We seek the strain along [010] under uniaxial stress at which the volume per atom of Si4GeC3 (Amm2) comes to 12.64 Å³, within 0.01 Å³. Each run is a calculation with PBEsol in GPAW. The available runs are limited to 0, +0.8, +1.6 and +2.4 %.

At 0 %, the calculation yields 12.56 Å³. The value so far is too low. It is known that stretching a crystal usually gives it more volume. The next setting is therefore +0.8 %, on the side this points to. It gives 12.61 Å³.

A straight line through the last two runs reaches the target at about +1.28 %. The nearest available setting is +1.6 %, and it gives 12.65 Å³. This meets the target of 12.64 Å³ within the tolerance. The search stops after three runs.